# Picking one of the crystals that contain carbon by its elastic constant C44

Here is the question. Which of these 10 crystals that contain carbon has an elastic constant C44 of 76 GPa, within 3 GPa? We calculate the elastic constant C44 one candidate at a time, with PET-MAD-S 1.6 in UPET 0.3.1. We start from what earlier calculations give us. That is the formation energy of every candidate, listed below.

| candidate | structure | formation energy (eV/atom) |
|---|---|---|
| Ti2TaSiC2 | P6_3mc | −0.8857 |
| Si4GeC5 | P3m1 | −0.1925 |
| HfTiCN | P4/mmm | −1.5522 |
| SnPbC2 | P3m1 | 1.0923 |
| Pb3C | P-4m2 | 0.8153 |
| TiMoC | I-4m2 | −0.4783 |
| HfTa3C4 | Pm-3m | −0.8302 |
| TaNbCN | P4/mmm | −0.8963 |
| TaNb2CN2 | P-6m2 | −1.0853 |
| Hf3W2C5 | I-4m2 | −0.1553 |

Here is a rule of thumb for crystals that contain carbon. When the formation energy is higher, the elastic constant C44 is mostly lower. Earlier results support this, and we use it to choose.

1. First up is Ti2TaSiC2, which gives 146 GPa.
2. The result is too high, so the next formation energy should be higher. Hf3W2C5 has −0.1553 eV/atom. It gives 78 GPa.

That is close enough to the target. This crystal is the one, and it took two runs to find.